**Adjusting biaxial strain in the (001) plane to reach a target mean nearest-neighbour distance in ZrTiSi2 (Pmn2_1)**

This section finds the biaxial strain in the (001) plane at which the mean nearest-neighbour distance of ZrTiSi2 (Pmn2_1) comes to 2.520 Å, within 0.001 Å, using calculations with PBEsol in GPAW. Calculations are available only at -0.5, 0, +0.5 and +1 %.

The calculation at 0 %, the first in the series, gives 2.526 Å.

So far the value is too high. It is known that stretching a crystal usually moves its atoms apart, and this points to −0.5 % as the next setting. The calculation there gives 2.520 Å.

The target is reached within the tolerance, and the search finishes here.